# Effective hole mass screening of crystals of space group R3m

The task is to find which of 11 crystals of space group R3m has an effective hole mass of 0.20 mₑ, within 0.02 mₑ. We calculate the effective hole mass one candidate at a time with rSCAN in VASP. A prior PBEsol relaxation fixes the structures used here.

Earlier calculations give the band gap of each candidate, as listed below.

| candidate | band gap (eV) |
|---|---|
| SiSn | 0.7 |
| Ba4GeTe4Se | 1.0 |
| Zn3Cd2Te5 | 1.3 |
| SiGe | 0.7 |
| Sr4GeTe4Se | 1.3 |
| AgBiTeSe | 0.7 |
| SiC | 2.2 |
| Cd2SeS | 1.2 |
| Al3Ga4As7 | 1.3 |
| Si7GeC8 | 1.9 |
| MgZn4Se2S3 | 2.3 |

Earlier results show a trend within crystals of space group R3m. A larger band gap mostly comes with a larger effective hole mass, which points to the next candidate.

The search begins with Cd2SeS. Its effective hole mass comes out at 0.28 mₑ.

Above target. Next comes Ba4GeTe4Se, with a smaller band gap (1.0 eV), and the result is 0.52 mₑ.

The result for Ba4GeTe4Se moves away from the target, against the rule of thumb, so band gap is not the only factor. The search continues. To bring the value down, we pick a crystal with a smaller band gap, SiGe at 0.7 eV. It gives 0.19 mₑ.

The result lies within the tolerance, so this is the crystal we look for, found after three runs.